## Finding the biaxial strain in the (0001) plane at which PtSnSeS3 (P3m1) reaches a target minimum direct gap

For PtSnSeS3 (P3m1), which biaxial strain in the (0001) plane brings the minimum direct gap to 1.091 eV, within 0.009 eV? We calculate it with optB88-vdW, using VASP. The atoms sit where a prior PBE+D3(BJ) relaxation put them. Any run has to use one of -0.8, 0, +0.8 and +1.6 %. Settings in between are not available.

At 0 % the result is 1.214 eV. That is too high. One run does not tell us which way to go, so we try -0.8 % next and get 1.271 eV. A linear estimate through the last two runs points to about +1.73 %. We run the nearest setting, +1.6 %, and obtain 1.093 eV. That is inside the tolerance. No further runs are needed.